Candidates from a set of 10 crystals that contain bismuth are calculated in turn, with PBE+D3(BJ) in SIESTA 5.4.2, until one has an effective hole mass within 0.040 mₑ of 0.210 mₑ. Earlier calculations give the minimum direct gap for every candidate. The values are as follows.

```
candidate   structure  minimum direct gap (eV)
Li3Bi           Fm-3m                     1.25
Ag2Bi2SO3        Imm2                     0.41
Li2Bi2SO3        Imm2                     1.88
Bi2S2ICl       Pmn2_1                     1.85
CaMg2Bi2        P-3m1                     0.61
BiSbI6             R3                     2.14
Ba2NaLiBi2      P-62m                     0.52
AgBiO2           R-3m                     2.00
LaBiI2O2         P4mm                     1.84
BiSbSe2I2      P2_1/m                     1.35
```

Among crystals that contain bismuth, a larger minimum direct gap has mostly gone with a larger effective hole mass in earlier results. The choice of candidates follows this.

1. The calculation for BiSbI6, the first candidate, yields 1.234 mₑ.
2. To bring the value down, a candidate with a smaller minimum direct gap is taken: CaMg2Bi2, at 0.61 eV. The result is 0.109 mₑ.
3. Since the value is too low, the search moves to a larger minimum direct gap. BiSbSe2I2, with 1.35 eV, gives 1.036 mₑ.
4. This is too high, so a crystal with a smaller minimum direct gap is next: Li3Bi, with 1.25 eV. It gives 0.205 mₑ.

The search is complete. This crystal is the one that was looked for.